Target: a band gap of 3.4 eV, within 0.1 eV, among 12 crystals that contain magnesium. Each candidate is calculated separately with PBEsol in GPAW. Structures: relaxed with r2SCAN prior to the calculations reported here.

Known mean atomic mass of the candidates:

| candidate | structure | mean atomic mass (u) |
|---|---|---|
| SrMgSe2 | P4/mmm | 67 |
| MgCdW2O8 | P2 | 53 |
| Mg2ZnCdHg2Te6 | Pmm2 | 116 |
| Mg2Ge2Te3S3 | Cm | 67 |
| MgS | wurtzite | 28 |
| MgZn2S3 | Imm2 | 42 |
| BaMgI2F2 | Cm | 76 |
| MgZn2S3 | Cc | 42 |
| MgGaAu | P-62m | 97 |
| MgSnO3 | Cmcm | 38 |
| MgTiO3 | R3c | 24 |
| MgAu2SiSe3S | Cm | 89 |

For crystals that contain magnesium, earlier results indicate that the band gap is mostly smaller when the mean atomic mass is higher. This is used to select candidates.

1. Run 1: MgS, band gap 3.2 eV.
2. The result is too low. MgTiO3, with a lower mean atomic mass of 24 u, follows and gives 3.4 eV.

This meets the target within the tolerance, and the search among the crystals ends here.